We want a crystal with a mean nearest-neighbour distance of 1.871 Å, give or take 0.030 Å, from a set of 8 crystals of space group P1. Each candidate gets its own r2SCAN+rVV10 calculation in the unnamed code. The candidates and their known mean atomic mass are as follows.

```
candidate,mean atomic mass (u)
Sc3AlGa4O12,31.64
TaVMoO8,41.44
Y2TaNbO8,48.30
KNaLi6Pb2O8,35.90
Ge2SeS,64.07
Zn2HgTe3,119.02
Al2GaSbAsP,58.56
W3Te4S2,125.12
```

Among crystals of space group P1, a higher mean atomic mass has mostly gone with a larger mean nearest-neighbour distance in earlier results. That guides the choice here.

First up is Ge2SeS, with a mean nearest-neighbour distance of 2.457 Å. The last result sits above the target. Next comes Sc3AlGa4O12, with its lower mean atomic mass of 31.64 u, and it gives 1.870 Å. This is the crystal we were looking for, so the search stops here.